Which biaxial strain in the (110) plane gives AlSb (zinc blende) a mean nearest-neighbour distance of 2.670 Å? A deviation of up to 0.002 Å is accepted. The mean nearest-neighbour distance is calculated with PET-OMAD-S in UPET 0.3.1. Only -1.5, -0.75, 0, +0.75 and +1.5 % are open to calculation.

A first calculation at 0 % gives 2.665 Å. The result is too low, and stretching a crystal usually moves its atoms apart. So +0.75 % is the next setting. It yields 2.671 Å.

The target is met at +0.75 %, with 2.671 Å. That took two runs in total. An interpolation between runs puts exactly 2.670 Å at about +0.625 %.